**Adjusting thickness of a hydrogen-capped film with (110) faces to reach a chosen ionisation energy in GeSn (zinc blende)**

Question: at which thickness of a hydrogen-capped film with (110) faces does the ionisation energy of GeSn (zinc blende) reach 4.54 eV, within 0.02 eV? Calculations with LDA in VASP are used to find out. All calculations start from structures relaxed with PBEsol. The available settings are 4.3, 6.5, 8.6 and 10.8 Å, and no others can be run.

The first setting tried is 6.5 Å, which gives 4.75 eV. With the value above target, the next run goes to 8.6 Å to see the trend. It gives 4.62 eV. Continuing past the last setting, 10.8 Å is tried and yields 4.55 eV. Close enough to 4.54 eV. Stopped after three runs.